For Al2AsP (P3m1), the biaxial strain in the (0001) plane is sought at which the volume per atom equals 21.8 Å³, within 0.1 Å³. Calculations with GFN1-xTB, carried out in tblite, provide the answer. It should be understood that results can be obtained solely at 0, +1.2, +2.4 and +3.6 %.

Starting at 0 %, one obtains 21.4 Å³.

At this stage the result is too low. It is known that stretching a crystal usually gives it more volume, and the search therefore moves to +1.2 %, where the value is 21.8 Å³.

It agrees with the target of 21.8 Å³ within the tolerance, which concludes the search.